Target: a shear modulus of 125.95 GPa for Ta2N (P-31m), within 2.00 GPa. Variable: share of N replaced by C. Method: PET-MAD-S 1.6 in UPET. The settings at which a run can be performed are 0, 33.3, 66.7 and 100 %, and no intermediate values are available.

The first run, at 33.3 %, gives 122.25 GPa.

Too low. A second run at 100 % is needed to see which way the value moves. It gives 139.06 GPa.

With the target bracketed by 33.3 % and 100 %, the setting 66.7 % is tried next and gives 130.53 GPa.

Between 33.3 % and 66.7 % there is no further setting, and the target of 125.95 GPa lies between their two results. Neither result is within the tolerance. The best available result is 122.25 GPa for 33.3 %. A straight line through both results crosses 125.95 GPa at about 48 %.